At which biaxial strain in the (001) plane does the density of HfPtSi (Pnma) reach 13.914 g/cm³, within 0.030 g/cm³? Calculations with PET-OMAD-S in UPET 0.3.1 answer this. Runs can be performed at -1, 0, +1 and +2 % and at no other setting.

The search begins at +2 %, giving 13.742 g/cm³.

The current value is too low. It is known that stretching a crystal usually lowers its density, so the search moves to +1 % and obtains 13.915 g/cm³. This meets the target within the tolerance, and no further runs are needed.